How to search crystals that contain carbon for a target Fermi velocity

Our goal is a crystal with a Fermi velocity of 7.79 ×10⁵ m/s, within 0.08 ×10⁵ m/s, chosen from 8 crystals that contain carbon. The calculations use AM05 in ABINIT, and we run them for one candidate at a time. These calculations did not relax the structures themselves. The structures had already been relaxed with PBE. The table below lists the mean atomic mass of each candidate, which is already known:

<table>
<tr><th>candidate</th><th>mean atomic mass (u)</th></tr>
<tr><td>SiC (Pmma)</td><td>20.05</td></tr>
<tr><td>TiNbC2 (P-6m2)</td><td>41.20</td></tr>
<tr><td>ZrNbC2 (P-6m2)</td><td>52.04</td></tr>
<tr><td>HfNbC2 (P-6m2)</td><td>73.85</td></tr>
<tr><td>NbSiC2 (P3m1)</td><td>36.25</td></tr>
<tr><td>TaSiC2 (P3m1)</td><td>58.26</td></tr>
<tr><td>NbCrC2 (P-6m2)</td><td>42.23</td></tr>
<tr><td>SiC (rock salt)</td><td>20.05</td></tr>
</table>

Earlier results for crystals that contain carbon show that those with a higher mean atomic mass mostly have a lower Fermi velocity. We can use this to guide our choice among the candidates.

To begin, we calculate TiNbC2 and obtain a Fermi velocity of 2.80 ×10⁵ m/s.

Too low, so next comes SiC (Pmma) with a lower mean atomic mass of 20.05 u, giving 7.78 ×10⁵ m/s.

That is within the tolerance, which means we have found the crystal we wanted.